At which pressure would the density of PbTiO3 (I4/mcm) come to 8.42 g/cm³, within 0.03 g/cm³? We answered this with PBE runs in VASP 6.6.1. The search was limited to the settings for which runs were possible, namely 0, 4, 8, 12 and 16 GPa.

The search began at 0 GPa, with a result of 8.05 g/cm³. The result so far was too low. It is known that pressure raises the density, so 4 GPa was chosen next and gave 8.23 g/cm³.

A straight line through the last two runs reached the target at about 8.2 GPa. The nearest available setting was 8 GPa, which gave 8.40 g/cm³. It was within the tolerance, so the search stopped there.